At what share of Cl replaced by Br would the formation energy of LiH2ClO (Cmcm) reach −1.383 eV/atom, within 0.004 eV/atom? Calculations with PBEsol in ABINIT were used to find out. Only a fixed set of settings was available for the simulations: 0, 25, 50, 75 and 100 %.

The first run, at 0 %, gave −1.440 eV/atom. Since the first run, at one end of the settings, had landed too low, the remaining candidates all lay on one side of it. The calculation at 25 % followed and returned −1.420 eV/atom. According to a linear estimate from the last two points, the target lay at about 71 %. The run at 75 %, the nearest setting, gave −1.384 eV/atom. With that, the target of −1.383 eV/atom was met, and the search stopped.